# Finding the strain along [0001] under uniaxial stress that gives BaTiO3 (R3m) a target band gap

To find the strain along [0001] under uniaxial stress at which BaTiO3 (R3m) has a band gap of 2.123 eV (within 0.020 eV), I ran a series of PBEsol calculations in GPAW. Please keep in mind that only -3, -1.5, 0, +1.5 and +3 % can be computed. Intermediate settings are not accessible.

At +3 %, the calculation gives 2.458 eV. Since the starting point was an extreme setting and the result was too high, the search can only move in one direction. The next candidate is 0 %, and it yields 2.231 eV. Linearly, the target would be reached at about -1.4 %. The nearest setting available is -1.5 %, and it yields 2.125 eV. With the result inside the tolerance, the search stops at this point.

For completeness, the runs are listed here in the order in which they were done.

```
strain (%)  band gap (eV)
3                   2.458
0                   2.231
-1.5                2.125
```